The question is at which share of Ti replaced by Zr the Debye temperature of TiN (rock salt) comes to 944.69 K, within 10.00 K. The runs use PBEsol in VASP 6.6.1. Only the settings 0, 25, 50, 75 and 100 % can be computed.

At 100 %, the first run gives 676.23 K.

Run 1 was at an end of the available range. The value was too low. The search continues on the one remaining side. Setting 50 % gives 773.49 K.

The direction was right. The next run is at 25 %, further along. Result: 845.12 K.

The last step went the right way, but not far enough. The next run is at 0 %. It gives 940.19 K.

This is within the tolerance. The search ends.

The runs are collected in the table below. The order is that of execution.

| share replaced (%) | elastic Debye temperature (K) |
|---|---|
| 100 | 676.23 |
| 50 | 773.49 |
| 25 | 845.12 |
| 0 | 940.19 |